**Finding the shear strain between [1-100] and [11-20] at which C (P6_3/mmc) reaches a target maximum zone-centre phonon frequency without LO shift**

We look for the shear strain between [1-100] and [11-20] at which C (P6_3/mmc) has a maximum zone-centre phonon frequency without LO shift of 1616.2 cm⁻¹. A difference of 1.0 cm⁻¹ is allowed. The runs use vdW-DF-cx in SIESTA 5.4.2. Only a fixed set of settings can be used. These are 0, +1.12, +2.25 and +3.38 %.

Our first calculation is at +1.12 %. It yields 1603.7 cm⁻¹. Too low. With only one point, the direction is unclear. A run at +3.38 % gives 1616.8 cm⁻¹.

The result lies within the tolerance of the target value. We stop. By interpolation, the setting for exactly 1616.2 cm⁻¹ is about +3.28 %.